Choosing the strain along [010] under uniaxial stress that gives YScAlN3 (Cm) a target volume per atom

The strain along [010] under uniaxial stress is varied until the volume per atom of YScAlN3 (Cm) lies within 0.008 Å³ of 11.514 Å³. The volume per atom is obtained with r2SCAN in VASP. Only the settings 0, +1, +2 and +3 % are available for calculation.

A first calculation at 0 % gives 11.465 Å³. The last result was too low. The relevant physical fact is that stretching a crystal usually gives it more volume. Accordingly, +2 % was chosen next. This run gave 11.572 Å³. A linear estimate from the last two runs places the target near +0.9 %. The run at +1 %, the nearest available setting, gives 11.517 Å³. The target is met within the tolerance. The search ends with this run.